The Young's modulus across crystals that contain silicon: looking for a given value

The goal is to find which of 12 crystals that contain silicon has a Young's modulus of 107.7 GPa, within 10.0 GPa. The Young's modulus is calculated with PBE in SIESTA, one candidate at a time. Earlier calculations provide the volume per atom of all candidates. These values are listed below.

| candidate | volume per atom (Å³) |
|---|---|
| TiSi (NiAs type) | 17.080 |
| Si3N4 (I-43d) | 9.868 |
| Co3PtSi4 (R3) | 11.877 |
| HfPtSi (half-Heusler) | 18.961 |
| NaLiSiH6 (F-43m) | 10.036 |
| SiC (rock salt) | 8.438 |
| Ni5Si3 (Cmmm) | 11.058 |
| SiGe (wurtzite) | 22.328 |
| Mg2SiO4 (spinel) | 9.767 |
| Si3Sn (P3m1) | 24.243 |
| TiMoSi2 (P-6m2) | 15.054 |
| TiPdSi (half-Heusler) | 16.997 |

Earlier results for crystals that contain silicon show a trend. Those with a larger volume per atom mostly have a lower Young's modulus. We use this to guide the choice. The search begins with HfPtSi. Its Young's modulus is 178.9 GPa. Since the value is too high, the search moves to a larger volume per atom. The next candidate is SiGe, with 22.328 Å³. It gives 130.9 GPa. The last two results define a straight line. On this line, the target lies at a volume per atom of about 23.955 Å³. The next candidate is Si3Sn, with 24.243 Å³. It gives 108.6 GPa. The target is met by Si3Sn, with 108.6 GPa. It took three runs to get there.